# What biaxial strain in the (100) plane gives RuWO5 (Amm2) the wanted in-plane stress

I search for the biaxial strain in the (100) plane that gives RuWO5 (Amm2) an in-plane stress of -7.3 GPa (tolerance 0.7 GPa), calculating with PET-OMat-S in UPET. Runs are possible at -1.5, -0.75, +0.75 and +1.5 % only, so I have to work with those points.

First run at +1.5 %: 6.2 GPa. More stretching needs more tensile stress. With the current value too high, that points me to +0.75 %, and the run there gives 3.3 GPa. The linear estimate from the last two runs is about -1.99 %. Nearest setting available: -1.5 %. Result: -7.3 GPa. The result matches the target of -7.3 GPa closely enough, so I end the search.